The question is at which share of Cd replaced by Zn the mean nearest-neighbour distance of Cd4Te2SeS (Amm2) reaches 2.6332 Å. A tolerance of 0.0080 Å is allowed. Calculations with Stillinger-Weber in LAMMPS answer it. We can run the calculation at 0, 25, 50, 75 and 100 %, and at no other setting.

We start at 50 %. The result is 2.5240 Å. The value lies below the target. The direction is not yet known. So we try 25 %, which gives 2.5629 Å. The step helped, but not enough. We continue to 0 %. This gives 2.6362 Å. The result is close enough to 2.6332 Å. No further run is needed.